## Matching a wanted density of states at the Fermi level among crystals that contain nickel

The task is to find, among 14 crystals that contain nickel, a crystal whose density of states at the Fermi level is 0.507 states/eV per atom to within 0.040 states/eV per atom. Each candidate is calculated in turn with PBEsol, using VASP. All calculations start from structures that were relaxed with PBE in a previous step. The following table shows the known mean atomic mass of all candidates.

| candidate | mean atomic mass (u) |
|---|---|
| Co3Ni2Pd5 (Cmmm) | 83 |
| Fe3CoNi2P3 (Amm2) | 49 |
| Fe4Ni (C2/m) | 56 |
| Fe2NiSn (Ama2) | 72 |
| Fe5Co3Ni2 (Cmmm) | 57 |
| Mn2NiSn (Ama2) | 72 |
| Mn3CoNi2P3 (Amm2) | 48 |
| Ni6Si2B (P-62m) | 47 |
| CoNi2Cu3P3 (Amm2) | 51 |
| Nb2NiWMo4 (P4/mmm) | 102 |
| CoNiSi4 (R-3m) | 38 |
| NiB (Cmcm) | 35 |
| Hf3CoNi2P3 (Amm2) | 89 |
| NiRe2Sn (Ama2) | 137 |

For crystals that contain nickel, earlier results suggest that a higher mean atomic mass mostly goes with a higher density of states at the Fermi level. This trend helps us decide which candidate to try next. The first candidate is Nb2NiWMo4, and the calculation gives 1.231 states/eV per atom. Because the value is above the target, we look for a lower mean atomic mass and take Ni6Si2B (47 u). Its result is 0.453 states/eV per atom. From the last two results, a linear estimate gives a mean atomic mass of roughly 51 u. Among the candidates left, CoNi2Cu3P3 is nearest with 51 u. The result is 0.526 states/eV per atom. This is the crystal we wanted, found after three runs.